We look for a crystal with an elastic constant C12 of 63.50 GPa, give or take 5.00 GPa, among 13 crystals that contain magnesium. The elastic constant C12 is computed for one candidate after another, with PBE in the unnamed plane-wave code. For each candidate, the formation energy from earlier calculations is as follows.

| candidate | formation energy (eV/atom) |
|---|---|
| MgZn2CdTe4 (P-4m2) | −0.55 |
| Li2MgSb (P4/mmm) | −0.43 |
| Mg2HfSnO6 (R3) | −2.59 |
| Mg2HfSiO6 (R3) | −2.85 |
| Mg3Te2Se (P3m1) | −0.98 |
| MgZnSi2O6 (R3) | −2.40 |
| BaMg4Si3 (P4/mmm) | −0.29 |
| MgZnCdTe3 (P3m1) | −0.59 |
| MgTiTlAg (F-43m) | 0.06 |
| LiMgP (P-62m) | −0.71 |
| MgZnO2 (P-4m2) | −2.01 |
| Y3Mg4Sc (Im-3m) | −0.08 |
| Mg2GeSnO6 (R3) | −2.07 |

Among crystals that contain magnesium, a higher formation energy has mostly gone with a lower elastic constant C12 in earlier results. We use that to guide the choice.

The search begins with BaMg4Si3. Its elastic constant C12 is 23.57 GPa. That is too low, so a crystal with a lower formation energy is next: Mg3Te2Se, whose formation energy is −0.98 eV/atom. It gives 27.13 GPa. Too low a value calls for a lower formation energy. The candidate MgZnO2, with −2.01 eV/atom, is calculated next and gives 58.60 GPa. That matches the target of 63.50 GPa, and the search ends after three runs.